Pd (fcc): adjusting thickness of a film with (001) faces to reach a given density of states near the Fermi level

The aim is to find the thickness of a film with (001) faces at which Pd (fcc) has a density of states near the Fermi level of 2.061 states/eV per atom to within 0.004 states/eV per atom, using PW91 in FLEUR. The crystal structures had been relaxed beforehand with PBEsol. The settings open to us are limited to 3.9, 7.8, 11.6 and 15.5 Å.

We started at 15.5 Å, which gives 2.146 states/eV per atom.
Starting from an extreme setting gave a value above the target. That leaves only the settings on one side, and 7.8 Å comes next, at 2.095 states/eV per atom.
The result moved towards the target without reaching it. Going further, to 3.9 Å, gives 2.060 states/eV per atom.
This is close enough to 2.061 states/eV per atom, and the search ends after three runs.